**Picking a crystal with a set band gap from crystals of three elements**

Which of 12 crystals of three elements has a band gap of 2.1 eV, within 0.2 eV? The band gap is calculated for one candidate at a time, with MS2 in GPAW.

Below, the mean nearest-neighbour distance of each candidate is given as found in earlier calculations.

| candidate | structure | mean nearest-neighbour distance (Å) |
|---|---|---|
| KNbSe3 | R3m | 2.6331 |
| Ga2AsP | P3m1 | 2.4032 |
| LiGaO2 | R-3m | 2.0487 |
| Al3GaP4 | P-43m | 2.3707 |
| NbRhGe | half-Heusler | 2.5628 |
| CdZnS2 | P-4m2 | 2.3977 |
| TaNiSi | half-Heusler | 2.4315 |
| PbTiO3 | cubic perovskite | 2.1296 |
| TaCu2Ru | P4/mmm | 2.5987 |
| BaLiBi | P-6m2 | 3.1166 |
| YHF2 | P4/mmm | 2.1505 |
| Li4SeS | P4/mmm | 2.5001 |

The choice here is guided by earlier results for crystals of three elements: a larger mean nearest-neighbour distance mostly comes with a smaller band gap.

1. Calculating KNbSe3 first gives a band gap of 0.2 eV.
2. The value falls short of the target, so the next choice is CdZnS2, whose mean nearest-neighbour distance is smaller at 2.3977 Å. Its result is 1.8 eV.
3. Next comes Al3GaP4, whose mean nearest-neighbour distance of 2.3707 Å is closest to the linear estimate of 2.3536 Å. Its result is 2.0 eV.

With this result, the search has found its crystal after three runs.